The question addressed here is which of 13 crystals of space group R-3m reaches a bulk modulus of 132.14 GPa, with a tolerance of 4.00 GPa. It is answered by calculating the bulk modulus with LDA in SIESTA, candidate by candidate.

For each candidate, the mean nearest-neighbour distance is available from earlier work and appears in the table below.

| candidate | mean nearest-neighbour distance (Å) |
|---|---|
| AlAg | 2.746 |
| In2CN | 2.345 |
| CaPbSe2 | 2.952 |
| MgPbSe2 | 2.828 |
| ZrPbN2 | 2.340 |
| AlAu | 2.678 |
| InAuSe2 | 2.770 |
| As | 2.550 |
| ZrAg | 2.932 |
| Bi2Se3 | 2.908 |
| SrPbSe2 | 3.059 |
| YZn | 2.951 |
| Ti3Pb2S2 | 2.519 |

Earlier results for crystals of space group R-3m show that those with a larger mean nearest-neighbour distance mostly have a lower bulk modulus. This trend guides the choice of the next candidate.

The search begins with SrPbSe2, for which the calculated bulk modulus is 53.90 GPa. With the value too low, AlAu is chosen next for its smaller mean nearest-neighbour distance of 2.678 Å. The calculation returns 129.99 GPa. The result is within the tolerance, and the search ends with this crystal.